## Picking one of the crystals that contain aluminium by its transverse speed of sound

The task was to find a crystal with a transverse speed of sound of 6.24 km/s, within 0.20 km/s, among 12 crystals that contain aluminium. Calculations used r2SCAN in the unnamed plane-wave code, one crystal after another. The table shows the volume per atom of the candidates, as found in earlier calculations.

| candidate | structure | volume per atom (Å³) |
|---|---|---|
| Sc2AlN3 | Immm | 10.42 |
| Al3Cu | Cu3Au type | 14.68 |
| Sc2AlN3 | R3 | 12.40 |
| ScAl2InN4 | P3m1 | 12.66 |
| AlFeAu2O4 | R-3m | 11.71 |
| Sc3Al2N5 | Immm | 10.18 |
| AlRu2Ge | P4/mmm | 13.27 |
| Al4Ni3Ru | P4/mmm | 12.15 |
| LaLuAl2O6 | P-3m1 | 12.37 |
| TaAlIr2 | P4/mmm | 14.61 |
| AlGaIn2Se6 | P-6m2 | 24.59 |
| AlGaInSb3 | P6_3mc | 31.12 |

The choice followed earlier results for crystals that contain aluminium. In these, the transverse speed of sound was mostly lower where the volume per atom was larger.

We started with Sc2AlN3 (R3). It gave 4.29 km/s.

The value fell short, so we moved to a smaller volume per atom. Sc2AlN3 (Immm), at 10.42 Å³, gave 6.22 km/s.

This was the crystal we were looking for. The search stopped.